Calculations with SevenNet-0 in SevenNet are used to find out which share of Co replaced by Cu brings the volume per atom of In2CoAu (Cmmm) to 21.1 Å³, to within 0.1 Å³. Calculations can only be carried out at the following settings: 0, 33.3, 66.7 and 100 %.

A first run is made at 100 %, and it gives 21.5 Å³. Since the first result was too high and it came from the setting at the very end of the range, the search had to move in the only direction left. This led to 66.7 %, which gave 21.1 Å³. The result is within the tolerance, so the search is complete after two runs.